Calculations with PBE+D3(BJ) in VASP 6.6.1 are used to find the biaxial strain in the (010) plane at which the in-plane stress of Ta3WS8 (Imm2) comes to -6.73 GPa, within 0.70 GPa. The available runs cover -2.4, -1.2, +1.2 and +2.4 % and nothing in between.

Starting from +1.2 %, the calculation gives 3.17 GPa. So far the result is too high, and more stretching needs more tensile stress. That points the search toward -1.2 %, where the value becomes -3.46 GPa. Treating the change between the last two runs as linear, we expect the target near -2.4 %. The run at -2.4 %, the nearest available, gives -7.17 GPa. With the target reached within the tolerance, no further runs are needed. In total the search took three runs.

Here are all the runs from this search, in the order they were carried out.

| strain (%) | in-plane stress (GPa) |
|---|---|
| 1.2 | 3.17 |
| -1.2 | -3.46 |
| -2.4 | -7.17 |